This search looks for the biaxial strain in the (0001) plane that gives CaCd2P2 (P-3m1) a volume per atom of 22.04 Å³, to within 0.05 Å³. Each run is a PBEsol calculation in Quantum ESPRESSO. Calculations are available only at -1.2, 0, +1.2 and +2.4 %.

At +2.4 %, the first result is 22.36 Å³.
So far the value was too high. The search moved to 0 % because stretching a crystal usually gives it more volume. This run gave 21.69 Å³.
A straight line through the last two runs reaches the target at about +1.3 %. The nearest available setting is +1.2 %. It gives 22.03 Å³.
The value is within the tolerance of the target, so the search stopped.